**Finding the biaxial strain in the (001) plane that gives Si2GeO6 (C2) the density we want**

We want the biaxial strain in the (001) plane at which the density of Si2GeO6 (C2) reaches 3.42 g/cm³, within 0.01 g/cm³, and we find it with PBEsol calculations in SIESTA. We can only run calculations at -2.4, -1.2, 0, +1.2 and +2.4 %, so those are the settings we have to work with.

We begin with 0 %, which gives 3.36 g/cm³. Right now we are too low. Here the physics helps: stretching a crystal usually lowers its density. That points us to -1.2 %, which gives 3.42 g/cm³. We are within the tolerance now, so we can stop. In total it takes two runs.